A search over share of Mg replaced by Zn for a chosen density of MgSe (rock salt)

To find the share of Mg replaced by Zn at which MgSe (rock salt) had a density of 4.651 g/cm³, within 0.100 g/cm³, a series of PBE calculations was run in the unnamed plane-wave code. The calculations were restricted to the settings 0, 25, 50, 75 and 100 %, and no other values were accessible.

At 75 %, the first run gave 5.634 g/cm³. The value was too high. Since one run alone did not show which way to go, a second run followed at 25 %, giving 4.591 g/cm³. The search was therefore finished, having reached 4.651 g/cm³ within the tolerance. By interpolation between the runs, the value of exactly 4.651 g/cm³ would have been obtained at about 27.9 %.